# TaNb3O8 (Cmmm): finding the biaxial strain in the (001) plane that gives a chosen mean nearest-neighbour distance

The aim here is to find the biaxial strain in the (001) plane that gives TaNb3O8 (Cmmm) a mean nearest-neighbour distance of 2.0120 Å, within 0.0020 Å. I ran the calculations with SevenNet-l3i5 in SevenNet. Runs can be done at -1, 0, +1 and +2 % and at no other setting.

My first run was at 0 %. It gave 2.0224 Å. At this point the result was too high. It is known that stretching a crystal usually moves its atoms apart, and that told me which side to search on. The next setting was -1 %, with a result of 2.0125 Å. Since this lies within the tolerance, no further runs were needed. The search took two runs in total.